Search over share of Sc replaced by Pb for the target longitudinal speed of sound of ScS (rock salt)

Target: a longitudinal speed of sound of 7.2 km/s for ScS (rock salt), tolerance 0.2 km/s. Variable: share of Sc replaced by Pb. Calculations: PBEsol in Quantum ESPRESSO. The set of permitted settings is 0, 25, 75 and 100 %. Runs outside this set are not possible.

A first calculation at 75 % returns 3.9 km/s.

The value is too low, and the direction of change is not yet known. A second run at 100 % gives 3.7 km/s.

The last step went in the wrong direction. The next run is at 0 %, on the other side. It gives 7.1 km/s.

This is within tolerance of the target, and the search ends.